The task is to find, among 12 films that contain fluorine, one whose ionisation energy is 6.752 eV, within 0.200 eV. Candidates are calculated one after another with PBEsol in SIESTA. The table below lists the mean nearest-neighbour distance for each candidate, taken from earlier calculations.

| candidate | crystal structure | film | mean nearest-neighbour distance (Å) |
|---|---|---|---|
| CsNaF2(11-20) | R-3m | 5.7 Å | 2.43 |
| NaF(001) | rock salt | 6.9 Å | 2.31 |
| CaHfO2F2(11-20) | R3m | 7.4 Å | 2.07 |
| KF(001) | rock salt | 13.6 Å | 2.62 |
| CaF2(010) | Pmc2_1 | 4.2 Å | 2.18 |
| ZnCdPF(11-20) | P-6m2 | 6.1 Å | 2.29 |
| MgF2(100) | rutile | 9.3 Å | 1.97 |
| Si4F(111) | – | 13 Å, H-capped, F at the surface | 2.07 |
| Cs2PtBr4F2(110) | – | 8 Å, F at the surface | 2.47 |
| CdF2(110) | fluorite | 3.9 Å | 2.23 |
| CsAsF6(11-20) | R-3 | 11.1 Å | 1.95 |
| SrF2(311) | fluorite | 5.3 Å | 2.30 |

We choose candidates with one rule in mind: in earlier results for films that contain fluorine, those with a larger mean nearest-neighbour distance mostly had a lower ionisation energy.

1. First up is KF(001), which gives 5.805 eV.
2. Because the result is too low, Cs2PtBr4F2(110) is calculated next. Its mean nearest-neighbour distance of 2.47 Å is smaller, and it yields 5.618 eV.
3. The result for Cs2PtBr4F2(110) moved away from the target, against the rule of thumb, so the mean nearest-neighbour distance is not all that counts. The search goes on. Because the result is too low, NaF(001) is calculated next. Its mean nearest-neighbour distance of 2.31 Å is smaller, and it yields 6.675 eV.

The value is within the tolerance, so the search ends with this crystal after three runs.